## Screening of crystals of two elements for a target density

Calculations with PBE in the unnamed code were performed for one candidate at a time, to identify which of 10 crystals of two elements has a density of 3.614 g/cm³ within 0.200 g/cm³. The following table lists the known mean atomic mass of each candidate.

```
candidate,structure,mean atomic mass (u)
NaBe3,Cmmm,12.5
Al2C3,P-6m2,18.0
Zn2Ga,cubic Laves,66.8
NbCu2,cubic Laves,73.3
SiC,I-43d,20.0
LaB6,Pm-3m,29.1
V3H,Cu3Au type,38.5
Nb2C3,P6/mmm,44.4
CsBr,CsCl type,106.4
ScSi10,P-31m,29.6
```

The choice of candidates relied on earlier results for crystals of two elements, in which the density is mostly higher where the mean atomic mass is higher.

For NbCu2, the first candidate, the calculated density is 8.758 g/cm³. Since the value exceeds the target, NaBe3 was taken next because of its lower mean atomic mass of 12.5 u. The result is 1.334 g/cm³. A straight line through the last two results puts the target at a mean atomic mass of about 31.2 u. Of the remaining candidates, ScSi10 (29.6 u) comes nearest and gives 2.799 g/cm³. Connecting the last two results by a straight line gives a mean atomic mass of about 39.1 u for the target. The next candidate, V3H (38.5 u), gives 5.520 g/cm³. The search ended without a match. From the results obtained and the selection rule, the target crystal is expected to have a mean atomic mass between 29.6 u and 38.5 u, but none of the untried candidates falls in this interval. The closest value was obtained for ScSi10, at 2.799 g/cm³.